# A search of crystals that contain oxygen for a given band gap

The task is to find a crystal with a band gap of 1.8 eV, within 0.2 eV, among 13 crystals that contain oxygen. The band gap of each candidate is computed separately with PBE0 in PySCF. These calculations start from structures relaxed with PBEsol. The table lists the known mean atomic mass of every candidate.

| candidate | mean atomic mass (u) |
|---|---|
| TiO2 (rutile) | 26.6 |
| HfSiO4 (F-43m) | 45.1 |
| RbKSn2O3 (R-3m) | 58.6 |
| Ag2O (Pn-3m) | 77.2 |
| BaSnO3 (cubic perovskite) | 60.8 |
| HfSnO4 (Cmmm) | 60.2 |
| Ca3SnO (Pm-3m) | 51.0 |
| TiGeO4 (Cmmm) | 30.7 |
| GeO2 (rutile) | 34.9 |
| InCuO2 (P6_3/mmc) | 52.6 |
| Ba3PbO (Pm-3m) | 127.0 |
| HfGeO4 (Cmmm) | 52.5 |
| TiSnO4 (Cmmm) | 38.4 |

Earlier results for crystals that contain oxygen show that those with a higher mean atomic mass mostly have a smaller band gap. This guides the choice of the next candidate.

Start with TiO2. The result is 4.0 eV. The result exceeds the target. We therefore choose RbKSn2O3, whose mean atomic mass is higher (58.6 u), and obtain 2.4 eV. Linear estimate from the last two points: a mean atomic mass of about 70.6 u. The closest remaining candidate is Ag2O, at 77.2 u, which gives 1.7 eV. This is the required crystal. The search took three runs.